Our target is a longitudinal speed of sound of 2.846 km/s, within 0.090 km/s, among 14 crystals that contain tellurium. Candidates are calculated one at a time with PET-MAD-S 1.6 in UPET.

For reference, the table below lists the volume per atom of each candidate, taken from earlier calculations.

| candidate | structure | volume per atom (Å³) |
|---|---|---|
| TiCu2HgTe4 | I-42m | 29.0 |
| Zn3Hg3Te5Se | P3m1 | 31.0 |
| MgHg2Te2Se | P3m1 | 32.8 |
| KLaTe2 | R-3m | 39.0 |
| MgZnCd2TeS3 | Pm | 25.4 |
| Cd5TeSe4 | I-4m2 | 30.1 |
| Hg5Te4Se | I-4 | 34.3 |
| Zn7Te5SeS | Cm | 26.2 |
| NaSc2AgTeSe3 | Pmmm | 22.9 |
| TeSO6 | R-3 | 9.5 |
| LiInTe2 | P3m1 | 32.8 |
| CaSnTe2 | P4/mmm | 32.4 |
| Mg10TeSe8S | Cm | 26.6 |
| ZnCdTe2 | I-42d | 31.7 |

Earlier work on crystals that contain tellurium shows that their volume per atom and longitudinal speed of sound mostly move in opposite directions: a larger volume per atom tends to mean a lower longitudinal speed of sound. This informs our choice. First in line is Mg10TeSe8S. Its longitudinal speed of sound is 4.660 km/s. The result exceeds the target, which points to a larger volume per atom. We therefore take Hg5Te4Se (34.3 Å³) and obtain 2.675 km/s. Since the value is too low, the next candidate should have a smaller volume per atom. We chose MgHg2Te2Se, with 32.8 Å³, and found 2.837 km/s. The result falls within the tolerance, so this is the crystal the search was after.